Calculations with PBE in the unnamed code, done one candidate at a time, were used to find which of 10 crystals of space group Fm-3m has a density of 7.07 g/cm³, within 0.30 g/cm³.

Candidates with their known mean atomic mass:

| candidate | mean atomic mass (u) |
|---|---|
| Lu2Sc6CN | 64.6 |
| Rb3Bi | 116.3 |
| Ni3Sb | 74.5 |
| ZrNiF6 | 33.0 |
| Ce2ZrCoO6 | 52.6 |
| CaLaTi2O6 | 37.1 |
| InW3 | 166.6 |
| Y2Sc6CN | 47.4 |
| Sr2ZrSnO6 | 48.1 |
| Ni3Pt | 92.8 |

Earlier results for crystals of space group Fm-3m show that those with a higher mean atomic mass mostly have a higher density. That guides the choice here.

I started with ZrNiF6. Result: 3.33 g/cm³. The result is too low. Ni3Sb, whose mean atomic mass is 74.5 u and so higher, gives 9.46 g/cm³. From a straight-line estimate the target should lie at a mean atomic mass of about 58.3 u. Next is Ce2ZrCoO6 (52.6 u), giving 6.94 g/cm³. This crystal meets the target within the tolerance. Total: three runs.